How we set the density of ScTaGe4 (F222) by changing the share of Ge replaced by Pb

The question was at which share of Ge replaced by Pb the density of ScTaGe4 (F222) would reach 11.6 g/cm³, within 0.2 g/cm³, and we answered it with PBE calculations in VASP 6.6.1. Only the settings 0, 25, 50, 75 and 100 % are admissible for the calculations.

To begin with we ran at 25 %, and the result was 9.4 g/cm³. The value was below the target, but a single point did not show the direction, so we tried 75 % next and got 11.0 g/cm³. Joining the last two results with a straight line pointed to about 94 % for the target. The run at 100 %, the nearest available setting, gave 11.6 g/cm³. This result was close enough to the target of 11.6 g/cm³, and the search ended after three runs.